Among 14 crystals of space group P-43m, a crystal with a shear modulus of 69 GPa, within 2 GPa, was sought. Candidates were calculated one after another with PET-OMAD-S in UPET 0.3.1. The mean nearest-neighbour distance of each candidate was known from earlier calculations and is listed in the table below.

| candidate | mean nearest-neighbour distance (Å) |
|---|---|
| Li4Zn4PN3 | 2.1779 |
| Cu3AsSe4 | 2.3736 |
| Be4Te3S | 2.2660 |
| CdHg3Te4 | 2.8192 |
| In3BAs4 | 2.3256 |
| Si5Ge3 | 2.3729 |
| In3BP4 | 2.2229 |
| Al4SbAs3 | 2.4974 |
| Zn3BeS4 | 2.1980 |
| In4As3P | 2.5913 |
| Na2Zn3Te4 | 2.7659 |
| Si3Ge5 | 2.4061 |
| In4BiP3 | 2.6106 |
| Lu3YNi4Sb4 | 2.6854 |

For crystals of space group P-43m, earlier results showed that the shear modulus was mostly lower where the mean nearest-neighbour distance was larger. The search made use of this.

The search started with Cu3AsSe4, for which the result was 18 GPa. The value lay below the target. Zn3BeS4, with a smaller mean nearest-neighbour distance of 2.1980 Å, was calculated next and gave 40 GPa. The result fell short of the target, and Li4Zn4PN3, whose mean nearest-neighbour distance was 2.1779 Å, was chosen for its smaller mean nearest-neighbour distance. It gave 68 GPa. With this result, the crystal that had been sought was found after three runs.